**Finding the biaxial strain in the (001) plane at which Ti5CN4 (C2/m) reaches a target mean nearest-neighbour distance**

At which biaxial strain in the (001) plane does the mean nearest-neighbour distance of Ti5CN4 (C2/m) reach 2.056 Å, within 0.002 Å? We answer this with GFN1-xTB calculations in tblite. Only a fixed set of settings can be used. These are -3, -2, -1 and 0 %.

The first run, at 0 %, gives 2.076 Å. So far the result is too high. Because stretching a crystal usually moves its atoms apart, the next setting is −2 %. It gives 2.057 Å. It is within the tolerance. So two runs were enough to reach the target.